# Matching a band gap within crystals that contain calcium

Target: a band gap of 3.1 eV ± 0.2 eV, among 8 crystals that contain calcium. Each band gap is calculated individually with rSCAN in VASP 6.6.1. The geometries used here were relaxed with PBEsol in a separate step.

The mean atomic mass of each candidate is already known:

```
candidate    structure  mean atomic mass (u)
Ca2Fe2S2OF2     I4/mmm                    34
CaHgF4            Cmmm                    53
CaTaSbO6         F-43m                    49
CaO          rock salt                    28
BaCaZr2O6         Pmm2                    46
CaCd3Ge         P4/nmm                    90
SrCa3O4          Pm-3m                    34
CaZrPd2Pb         Cmmm                   110
```

Previous results for crystals that contain calcium show mean atomic mass and band gap moving in opposite directions in most cases, with a higher mean atomic mass usually paired with a smaller band gap. This guides the selection.

The first candidate is CaTaSbO6, with a band gap of 3.7 eV.

Too high. The next candidate, CaHgF4, has a higher mean atomic mass of 53 u and gives 3.1 eV.

It is the crystal that was looked for, found after two runs.